The aim is to find the biaxial strain in the (0001) plane at which Zr2InC (P6_3/mmc) has a strain normal to the plane of 2.10 % within 0.20 %, using MACE-MPA-0 calculations in MACE. Runs are available only at -3, -1.5, +1.5 and +3 %.

The search starts at +1.5 %, where the value is -0.97 %. The last result is too low. Given that a crystal that is stretched in a plane usually gets thinner across it, the search continues with -1.5 %. The result there is 0.99 %. From the last two runs, a straight line places the target at roughly -3.2 %, so the nearest available setting, -3 %, is run next and gives 1.99 %. The value falls inside the tolerance, and the search ends here.

The table below lists all runs described above in the order in which they were made.

\begin{tabular}{lr}
\hline
strain (\%) & normal strain (\%) \\
\hline
1.5 & -0.97 \\
-1.5 & 0.99 \\
-3 & 1.99 \\
\hline
\end{tabular}